Here we look for a crystal among 9 crystals of space group P-4m2 with a minimum optical phonon frequency of 52 cm⁻¹, within 4 cm⁻¹, calculating the minimum optical phonon frequency with PBEsol in VASP candidate by candidate. The bulk modulus of each candidate comes from earlier calculations and is collected in the following table.

| candidate | bulk modulus (GPa) |
|---|---|
| InAuSb2 | 52 |
| Mg4Te3Se | 39 |
| ScAlN2 | 169 |
| In3AuSb2Te2 | 46 |
| YInN2 | 123 |
| Si7Sn | 84 |
| Al2SbP | 67 |
| GePbC2 | 136 |
| CsKMgSe2 | 25 |

For crystals of space group P-4m2, earlier results point to a simple pattern: the bulk modulus and the minimum optical phonon frequency tend to rise together. A higher bulk modulus mostly means a higher minimum optical phonon frequency, and the choice follows from that.

1. The first candidate is ScAlN2, and its minimum optical phonon frequency comes out as 269 cm⁻¹.
2. Since the result is above the target, a crystal with a lower bulk modulus comes next. CsKMgSe2, at 25 GPa, gives 54 cm⁻¹.

That is close enough to 52 cm⁻¹, which makes this the crystal the search was after.